Using bond-order in LAMMPS 22 Jul 2025, we searched for the biaxial strain in the (110) plane at which the mean nearest-neighbour distance of ZnCdTe2 (P-4m2) came to 2.694 Å, within 0.002 Å. We were able to run the calculations at -2.4, -1.2, 0, +1.2 and +2.4 % and at no other settings.

The search began at 0 %, with a result of 2.675 Å.

At this point the value was too low. From physics, stretching a crystal usually moves its atoms apart. Following this, +1.2 % was run next and gave 2.685 Å.

A straight line through the last two runs reached the target at about +2.3 %. The nearest available setting was +2.4 %, which gave 2.695 Å.

As this was close enough to 2.694 Å, the search was finished.